## Finding the biaxial strain in the (11-20) plane that gives CrTe (NiAs type) a chosen net spin moment per atom

The question is which biaxial strain in the (11-20) plane brings the net spin moment per atom of CrTe (NiAs type) to 1.715 μB, within 0.009 μB. Calculations with BLYP in VASP 6.6.1 answer it. Structure relaxation used a different method: PBEsol. The set of possible settings is limited to -2.4, -1.2, 0, +1.2 and +2.4 %.

Run one is at +2.4 %. It gives 1.752 μB.
The first setting lay at the edge of the range. The resulting value was too high. The search could only continue in one direction. It continued with +1.2 %. The value there is 1.711 μB.
This matches the target within the tolerance. The search ends here.